Search over pressure for a chosen mean nearest-neighbour distance of InSb (P4/mmm)

Runs with PBEsol in GPAW are used to find the pressure at which InSb (P4/mmm) reaches a mean nearest-neighbour distance of 2.962 Å. A deviation of up to 0.001 Å is accepted. Calculations are available only at 0, 0.5, 1 and 1.5 GPa.

A first calculation at 0 GPa yields 2.987 Å.

A result that is too high calls for a change of setting. The change is chosen because pressure usually brings the atoms closer together. 1 GPa is taken next. It yields 2.970 Å.

A linear estimate gives about 1.47 GPa. The run is made at 1.5 GPa, as close as the settings allow. The result is 2.962 Å.

The target of 2.962 Å is reached within the tolerance. The search ends after three runs.